At which pressure does the minimum direct gap of PdS (P4_2/m) reach 0.371 eV, within 0.005 eV? I answer this with r2SCAN calculations in GPAW 26.7.0. The available settings are 0, 3, 6 and 12 GPa, and I have no runs between them.

I start at 3 GPa, which gives 0.298 eV.

The value is too low. With only one run the direction is unknown, so I try 12 GPa next, which gives 0.369 eV.

This is within the tolerance, so I stopped after two runs.